The aim is to determine at which share of Ta replaced by V the lattice parameter c of TaB2 (P6/mmm) reaches 3.29 Å, within 0.01 Å. This is addressed with calculations at the PBEsol level in VASP. Calculations are available only at 0, 33.3, 66.7 and 100 %.

Initially, a run is made at 100 %. It returns 2.99 Å. A value that is too low at the very edge of the range leaves only one direction open. Accordingly, 33.3 % is tried next, with a result of 3.22 Å. A straight line through the two most recent results suggests the target near 13 %. The closest available setting is at 0 %, and there the value is 3.29 Å. With 3.29 Å at 0 %, the target is met. In total, three runs were needed.